**Films with (010) faces: looking for a suitable ionisation energy**

The question was which of 9 films with (010) faces has an ionisation energy of 7.21 eV, to within 0.08 eV. I calculated the ionisation energy for one candidate at a time with PBEsol in Quantum ESPRESSO 7.5.

From earlier calculations, the band gap of each candidate is as follows:

| candidate | crystal structure | film | band gap (eV) |
|---|---|---|---|
| PtGeO3(010) | Cc | 5.9 Å | 0.43 |
| SnSiO4(010) | Cmmm | 16.1 Å | 1.47 |
| AlGa3As3P(010) | Cm | 7.9 Å | 0.99 |
| Ba2Sn(010) | Pnma | 11.1 Å | 0.23 |
| Li4SiGeO6(010) | Cm | 9.5 Å | 4.15 |
| ZnCd3Se4(010) | Cm | 8.4 Å | 1.63 |
| HfO2(010) | Pca2_1 | 5.0 Å | 3.58 |
| Ga2In2As3P(010) | Cm | 6.2 Å | 0.32 |
| YNbO4(010) | P2/c | 10.8 Å | 3.17 |

Earlier results for films with (010) faces show that those with a larger band gap mostly have a higher ionisation energy, and I used that to guide the choice.

I started with ZnCd3Se4(010), which came out at 5.82 eV. That is too low, so the next candidate had a larger band gap: YNbO4(010), at 3.17 eV. It gave 7.07 eV. Going by a straight line through the last two results, the target should lie at a band gap near 3.34 eV. I chose HfO2(010) (3.58 eV), the closest of those not yet tried, and got 7.23 eV. This crystal fits the target, so no further candidates needed checking.